The aim is to find the biaxial strain in the (001) plane that brings the minimum direct gap of Ba2ZrTiO6 (Pmm2) to 2.664 eV, to within 0.009 eV. Each run is a calculation with PBE in GPAW. Calculations are available only at 0, +1, +2 and +3 %.

At 0 %, the first calculation gives 2.730 eV.

At the first setting, which lies at the edge of the range, the value was too high. The search continues on the only side left, with +2 %, and the result is 2.612 eV.

The last two runs, joined by a straight line, point to about +1.1 %. The nearest setting on offer is +1 %. It gives 2.670 eV.

The result is within the tolerance, and with that the search is complete after three runs.